Among 12 crystals that contain selenium, one with a minimum direct gap of 1.15 eV, within 0.04 eV, was sought. Each candidate was calculated in turn with PBE+D3(BJ) in GPAW 26.7.0.

The mean nearest-neighbour distance of each candidate was known from earlier calculations and is listed below.

```
candidate       structure  mean nearest-neighbour distance (Å)
Mo4Te3Se5              Pm                                2.573
ZrHfSe2S2            C2/m                                2.591
Mo4Se7S              P3m1                                2.506
Al8Se5S3               Cm                                2.377
BiSeS                C2/m                                2.554
ZrHf4Se10            C2/m                                2.669
In6Te3Se2S             Cm                                2.726
MoSeS                C2/m                                2.439
SiSn4Se10           P-3m1                                2.678
ZrPtSe2S2            P2/m                                2.497
Al2Ga6Te3Se3S2         Pm                                2.471
Sn3Se2S4             P3m1                                2.619
```

In earlier results for crystals that contain selenium, those with a larger mean nearest-neighbour distance mostly had a smaller minimum direct gap, and this trend guided the search.

The search started from In6Te3Se2S, which gave 0.76 eV. The result was below the target, and the next candidate was chosen with a smaller mean nearest-neighbour distance. This was Sn3Se2S4 (2.619 Å), which gave 1.17 eV. This was the crystal that had been looked for, and the search ended after two runs.